Which of the crystals of space group P3m1 has the wanted band gap

Calculations with RPBE in GPAW, one candidate at a time, should find which of 11 crystals of space group P3m1 has a band gap of 1.906 eV within 0.100 eV. The crystal structures come from an earlier relaxation with PBEsol.

For every candidate, we already know the mean atomic mass, listed here:

| candidate | mean atomic mass (u) |
|---|---|
| In3AsPN | 77 |
| TiSi3O8 | 22 |
| AlGaInN3 | 42 |
| Y2ScAlGa4N8 | 40 |
| GaInP2 | 62 |
| ScGaN2 | 36 |
| Al3GaIn4P8 | 54 |
| Al3AsPN | 33 |
| GaIn2Sb3 | 111 |
| GaIn2P3 | 65 |
| GaIn2As3 | 87 |

Earlier results for crystals of space group P3m1 guide the search. In these crystals, the band gap is mostly smaller when the mean atomic mass is higher.

Starting with In3AsPN, we find a band gap of 0.000 eV. The value falls short, so the search moves to a lower mean atomic mass. Y2ScAlGa4N8, at 40 u, returns 1.966 eV. So the search ends here, with the crystal it looks for.